The question here is at which strain along [0001] under uniaxial stress the band gap of Mo2SeS3 (P3m1) reaches 0.528 eV, within 0.009 eV. Calculations with PBE+D3(BJ) in VASP are used to answer it. Within this work, runs are possible at -3, -2, -1 and 0 % and at no other settings.

First, 0 % is tried, giving 0.699 eV. A value that is too high at an end of the range leaves just one direction to go. So the search moves to −1 %. This run gives 0.641 eV. According to a linear estimate from the last two runs, the target lies near −2.9 %. The closest available setting, −3 %, gives 0.522 eV. With this value inside the tolerance, the search is complete after three runs.